**Screening silicon-doped crystals that contain phosphorus for a prescribed maximum gap near the Fermi level**

A crystal with a maximum gap near the Fermi level of 1.143 eV, within 0.080 eV, is sought among 12 silicon-doped crystals that contain phosphorus. One candidate at a time is calculated with r2SCAN in VASP 6.6.1.

The table below gives the distance to the site's neighbours of each candidate. All values come from earlier calculations.

| candidate | crystal structure | defect | mean distance to neighbours (Å) |
|---|---|---|---|
| Al5B2As5P2 | R3m | Si-doped, cell of 42 atoms | 2.343 |
| Sr3P4 | Fdd2 | Si-doped, cell of 28 atoms | 2.266 |
| B6P5N | Cm | Si-doped, cell of 48 atoms | 1.834 |
| AlPO4 | C222_1 | Si-doped, cell of 24 atoms | 1.624 |
| B3AsP2 | Pmm2 | Si-doped, cell of 24 atoms | 2.210 |
| Ga3In3As5P | Pmm2 | Si-doped, cell of 24 atoms | 2.376 |
| AlIn5As4P2 | Pm | Si-doped, cell of 24 atoms | 2.563 |
| CdP2 | I4_122 | Si-doped, cell of 24 atoms | 2.264 |
| AlInP2 | P-4m2 | Si-doped, cell of 32 atoms | 2.318 |
| B12AsP | R3m | Si-doped, cell of 56 atoms | 2.008 |
| MgSnP2S6 | – | Si-doped, sheet, cell of 30 atoms | 2.142 |
| Al5InP6 | C222 | Si-doped, cell of 24 atoms | 2.472 |

Among silicon-doped crystals that contain phosphorus, a larger distance to the site's neighbours mostly goes with a smaller maximum gap near the Fermi level. This is known from earlier results. We use it to choose the next candidate.

The first candidate is Si-doped B12AsP, with a maximum gap near the Fermi level of 2.333 eV.

Since the value is too high, Si-doped B3AsP2 is taken next for its larger distance to the site's neighbours of 2.210 Å. The result is 1.033 eV.

A linear estimate gives a distance to the site's neighbours of about 2.193 Å. Among the remaining candidates, Si-doped MgSnP2S6 comes closest at 2.142 Å. It gives 1.907 eV.

The search ended without a match after three runs. Based on the results so far and the search rule, the sought crystal should have a distance to the site's neighbours between 2.142 Å and 2.210 Å. None of the untried candidates falls in this range. The closest result was that of Si-doped B3AsP2, with 1.033 eV.